# Matching a wanted formation energy within crystals of space group C2

The goal is a formation energy of -0.296 eV/atom, with a tolerance of 0.040 eV/atom. We go through 12 crystals of space group C2 one at a time and calculate the formation energy with PBE in CP2K 2026.2. From earlier calculations, the volume per atom of every candidate is already known:

| candidate | volume per atom (Å³) |
|---|---|
| Al3In4As7 | 26.920 |
| SnC3O8 | 9.928 |
| Ti3Ge3S2O2 | 15.903 |
| Ga3In4As7 | 27.208 |
| ZrHfSe2S2 | 32.689 |
| Al3Ga2InSb6 | 31.369 |
| NaCrP2S7 | 24.139 |
| Zr3Hf3O2 | 17.782 |
| Ge2CO6 | 11.567 |
| Au2SbAsO8 | 17.968 |
| Ti3Si3S2O2 | 14.695 |
| Sn3TeSeS | 29.493 |

The choice follows a trend in earlier results for crystals of space group C2: where the volume per atom is larger, the formation energy is mostly higher as well.

1. The first candidate is Al3In4As7, with a formation energy of -0.344 eV/atom.
2. The result lies below the target. We move to a larger volume per atom and take Ga3In4As7 (27.208 Å³), which yields -0.279 eV/atom.

That identifies the crystal in question, which ends the search after two runs.